## A target minimum direct gap among crystals that contain sulfur

We want to find, among 13 crystals that contain sulfur, a crystal whose minimum direct gap is 1.614 eV, allowing 0.060 eV. The minimum direct gap is calculated for one candidate after another with r2SCAN+D4 in VASP 6.6.1. For the structures themselves we relied on a previous relaxation with PBE+D3(BJ). We already know the mean atomic mass of all candidates, as follows.

\begin{tabular}{lrr}
\hline
candidate & structure & mean atomic mass (u) \\
\hline
Sb4SeS5 & Cm & 73 \\
HgS & P3\_221 & 116 \\
In4TeSe2S & P3m1 & 97 \\
Sb2S3 & Pnma & 68 \\
Al2SeS & R3m & 41 \\
In2SeS & P-3m1 & 85 \\
Bi4Se5S & C2/m & 126 \\
Bi2Sb2Te3S3 & Cm & 114 \\
GaInS2 & P-6m2 & 62 \\
In4TeSeS2 & P3m1 & 91 \\
AgSO3 & P2\_1/m & 38 \\
Al4TeSeS2 & P3m1 & 47 \\
Sb4Se3S3 & Pmn2\_1 & 82 \\
\hline
\end{tabular}

For crystals that contain sulfur, earlier results suggest that where the mean atomic mass is higher, the minimum direct gap is mostly smaller. That points us toward the next candidate. First we calculate Sb4SeS5 and obtain 0.294 eV. We are below the target, so we move to a lower mean atomic mass and take AgSO3 (38 u). The result is 1.769 eV. The straight line through the two most recent results meets the target at a mean atomic mass near 42 u. So Al2SeS is next, at 41 u, and it gives 2.825 eV. Al2SeS did not behave as the rule of thumb predicts, since its result moved away from the target. So the mean atomic mass is not everything, and we continue. We are above the target, so we move to a higher mean atomic mass and take Sb2S3 (68 u). The result is 1.345 eV. If we draw a straight line through the last two results, the target falls at a mean atomic mass of roughly 63 u. The closest candidate left is GaInS2, at 62 u, which yields 1.419 eV. Treating the last two results as lying on a straight line, we expect the target near a mean atomic mass of 46 u. We take Al4TeSeS2, whose mean atomic mass of 47 u is closest, and get 1.662 eV. That matches the target of 1.614 eV, so this crystal is the one sought.